For Zr4As4C (I4/mmm), the aim was to find the pressure at which the lattice parameter a reaches 4.6286 Å, to within 0.0010 Å. The calculations were made with PBEsol in Quantum ESPRESSO 7.5. Please keep in mind that the runs are restricted to 0, 0.5, 1 and 2 GPa.

The calculation at 0 GPa, the first of the series, gave 4.6369 Å. With the result too high, I relied on the fact that pressure usually shortens the lattice parameters. That points towards 1 GPa, which gave 4.6251 Å. Drawing a straight line through the last two results, one arrives at about 0.70 GPa. The closest setting available is 0.5 GPa, and it gave 4.6308 Å. I was not able to find a setting that reaches the target. The results for 0.5 GPa and 1 GPa, which are adjacent among the available settings, bracket 4.6286 Å without either being within the tolerance. The closest result is that of 0.5 GPa, 4.6308 Å. On a straight line between the two, the target would be reached at about 0.69 GPa.

For completeness, the table below gives every run, in the order in which it was carried out.

| pressure (GPa) | a (Å) |
|---|---|
| 0 | 4.6369 |
| 1 | 4.6251 |
| 0.5 | 4.6308 |